We want the strain along [100] under uniaxial stress at which ZrTi3Si8 (Amm2) has a transverse strain of -0.19 %, to within 0.04 %. To find it we run PET-MAD-S 1.6 in UPET at several settings. Only -1.5, -0.75, +0.75 and +1.5 % are available as settings for a run.

A first calculation at -0.75 % yields 0.21 %.

Our last value was too high, and since a crystal that is stretched in one direction usually shrinks across it, we know where to look next. The run at +0.75 % gives -0.20 %. The result lies within the tolerance, and we stop the search at this point.